We look for the share of Sb replaced by As at which InSb (zinc blende) has a lattice parameter a of 6.1988 Å. A result within 0.0200 Å of this counts as a match. All runs use MACE-MPA-0 in MACE. Before we look for an answer, keep in mind that calculations can only be run at a fixed set of settings, namely 0, 25, 50, 75 and 100 %.

We begin at 50 %. This first run gives 6.4116 Å.

So far the value is too high. To learn which way to move, we need a second point, and we take it at 100 %. The result is 6.1953 Å.

This meets the target: at 100 %, the value is 6.1953 Å, close enough to 6.1988 Å. That took two runs.

Interpolating between our results, we find that the value would be exactly 6.1988 Å at about 99.2 %.